Search among 11 crystals of space group Cm for a mean nearest-neighbour distance of 2.7464 Å within 0.0300 Å, calculating one candidate at a time with SevenNet-0 in SevenNet 0.13.0. The candidates, with mean atomic mass as already known:

\begin{tabular}{lr}
\hline
candidate & mean atomic mass (u) \\
\hline
AlGaInAs3 & 72.7 \\
Cd2TeS & 96.1 \\
Ni2Pt4IrRuSi8 & 88.5 \\
MgZnGe2O6 & 33.1 \\
MgAlGaO4 & 26.4 \\
MgIn2Cd2SiO8 & 45.3 \\
MgZnO2 & 30.4 \\
ZrHfTi2O8 & 41.1 \\
TiAu4Pt4 & 179.6 \\
CdSiO3 & 37.7 \\
Si5Sn2C & 48.7 \\
\hline
\end{tabular}

In earlier results for crystals of space group Cm, the mean nearest-neighbour distance is mostly larger when the mean atomic mass is higher. This is used to pick candidates.

1. The first candidate, MgIn2Cd2SiO8, gives 1.9770 Å.
2. That is too low, so the next candidate has a higher mean atomic mass: TiAu4Pt4, with 179.6 u. It gives 2.7671 Å.

This crystal meets the target of 2.7464 Å within tolerance. Search ends.